**Which biaxial strain in its plane gives GeSnS3 (single layer) the electron affinity we want**

At what biaxial strain in its plane does the electron affinity of GeSnS3 (single layer) come to 3.91 eV (within 0.02 eV)? To find out, we ran LDA calculations in GPAW. These calculations start from structures that had already been relaxed with r2SCAN. Runs can only be done at the following settings: 0, +1, +2 and +3 %.

At 0 %, the first calculation gives 3.72 eV.

The first run already used the setting at one end of the range, and the result came out too low. That leaves only the settings on one side, so the next run uses +2 %, which gives 3.90 eV. This is close enough to the target of 3.91 eV, which ends the search after two runs.